Among 13 crystals that contain sulfur, one is sought whose entropy at 298 K is 30.35 J/(K·mol of atoms) within 0.90 J/(K·mol of atoms). Calculations with LDA in Quantum ESPRESSO are run on one candidate after another. We have the volume per atom for all candidates from earlier calculations. They are listed here.

```
candidate,volume per atom (Å³)
ZnS (zinc blende),18.55
LaS (rock salt),24.00
Pb4SeS3 (Pm-3m),25.56
SrPb3S4 (Pm-3m),25.07
SrCaS2 (P4/mmm),23.75
PbS (rock salt),24.90
Ca2SeS (P4/mmm),22.93
Sr4TeS3 (Pm-3m),28.20
Be2TeS (P-4m2),17.41
Li2S (antifluorite),14.39
CaS (rock salt),21.52
MgS (rock salt),16.87
ScS (rock salt),16.55
```

In earlier results for crystals that contain sulfur, the entropy at 298 K was mostly higher where the volume per atom was larger. This helps decide which candidate to try. The first candidate is ZnS. Its entropy at 298 K comes out at 28.56 J/(K·mol of atoms). Since the result is too low, we turn to CaS, which has a larger volume per atom (21.52 Å³). It gives 26.92 J/(K·mol of atoms). CaS went the wrong way, which shows that the volume per atom alone does not settle it. Since the result is too low, we turn to Ca2SeS, which has a larger volume per atom (22.93 Å³). It gives 30.60 J/(K·mol of atoms). This crystal meets the target, and we stop.